### Setting the ionisation energy of CdH2O2 (single layer) by biaxial strain in its plane

Calculations with PBEsol in SIESTA 5.4.2 were run to find the biaxial strain in its plane that brings the ionisation energy of CdH2O2 (single layer) to 4.475 eV, within 0.007 eV. Runs are restricted to -2, -1, 0, +1 and +2 %, and no intermediate settings can be computed.

The first run, at +2 %, gives 4.488 eV. A value that is too high, from a first run at an extreme setting, leaves settings on one side only. Next in line was +1 %, which gave 4.454 eV. Although 4.475 eV lies between the results for +1 % and +2 %, two neighbouring settings, neither is within the tolerance, and the search stops without a match. The nearer is +2 %, giving 4.488 eV. Linear interpolation between them reaches the target at about +1.6 %.